The question here is at which share of Zn replaced by Ni the volume per atom of MgZnO2 (P3m1) reaches 11.691 Å³, to within 0.030 Å³. We answer it with r2SCAN calculations in the unnamed plane-wave code. Any answer must be taken from the settings that can actually be run, which are 0, 25, 50, 75 and 100 %.

Starting at 25 %, the result is 11.765 Å³. This is above the target. With only one point, the direction is not yet clear, so we try 50 % next, which gives 11.687 Å³.

The result lies within the tolerance, which ends the search after two runs. By interpolation between the runs, exactly 11.691 Å³ would fall at about 48.7 %.